We search 15 crystals that contain phosphorus for a maximum zone-centre phonon frequency without LO shift of 412.81 cm⁻¹, within 6.00 cm⁻¹, calculating one candidate at a time with PET-OMat-S in UPET.

From earlier calculations we already have the bulk modulus of each candidate, and we put them in a table.

\begin{tabular}{lr}
\hline
candidate & bulk modulus (GPa) \\
\hline
NaLi2P (Heusler) & 39 \\
Ga2InBi2P (P3m1) & 38 \\
AlGa2TlP4 (Pm) & 69 \\
Ga7Sb3P4 (R3m) & 57 \\
Li2CrCoP2 (P-4m2) & 61 \\
Co2GeP (P-6m2) & 167 \\
LaTaP2Cl2 (R-3m) & 63 \\
TaGaCd2P4 (Pmm2) & 62 \\
Zr2PN (R-3m) & 177 \\
TaNb2P3 (Cm) & 191 \\
ZnSnSbP (Pmm2) & 49 \\
Ta3NbP4 (Pmm2) & 196 \\
Hf3P4 (I-43d) & 131 \\
B6PN5 (R3) & 301 \\
Li5HfP3 (C2/c) & 46 \\
\hline
\end{tabular}

Here the bulk modulus helps us. For crystals that contain phosphorus, earlier results show that a higher bulk modulus mostly means a higher maximum zone-centre phonon frequency without LO shift, so we pick candidates accordingly.

Our first calculation, for Ga7Sb3P4, gives a maximum zone-centre phonon frequency without LO shift of 346.44 cm⁻¹. That lands too low. We choose AlGa2TlP4, which has a higher bulk modulus of 69 GPa, and get 398.38 cm⁻¹. That is too low, so we pick a crystal with a higher bulk modulus: Hf3P4, at 131 GPa, which gives 319.60 cm⁻¹. The rule of thumb fails for Hf3P4, whose result moves away from the target. We note that bulk modulus isn't all that counts and keep going. Since we're below the target, we try Co2GeP, with its higher bulk modulus of 167 GPa. It gives 325.74 cm⁻¹. The result is below the target, so we go for a higher bulk modulus. With Ta3NbP4, at 196 GPa, we get 410.71 cm⁻¹. This crystal meets 412.81 cm⁻¹, and we need to look no further.